**Searching crystals that contain aluminium for a target density**

We screened 10 crystals that contain aluminium for a density of 4.851 g/cm³, within 0.200 g/cm³, by calculating one candidate at a time with PBEsol in Quantum ESPRESSO.

Each candidate is listed below together with its known mean atomic mass.

| candidate | structure | mean atomic mass (u) |
|---|---|---|
| Al2CuO4 | Imma | 25.93 |
| LaAl2Pb2 | P-3m1 | 121.45 |
| ScAlGa2O6 | R3 | 30.74 |
| AlGa2SbP2 | Cm | 58.36 |
| SrAl2B2O7 | R32 | 22.93 |
| Y5AlAs6 | P-6m2 | 76.75 |
| ZnAlGaSe4 | I-4 | 68.28 |
| Al7InP8 | R3m | 34.47 |
| LaAlAu2O4 | C2/m | 77.98 |
| AlInSe2 | C2/c | 74.94 |

Previous results on crystals that contain aluminium showed the mean atomic mass and the density mostly rising together, those with a higher mean atomic mass having a higher density. This guided the search. First, 4.262 g/cm³ was obtained for AlGa2SbP2. This result was too low, so a crystal with a higher mean atomic mass was taken next: ZnAlGaSe4, with 68.28 u, gave 4.823 g/cm³. The result met the target of 4.851 g/cm³ within the tolerance, and this crystal was taken as the one sought.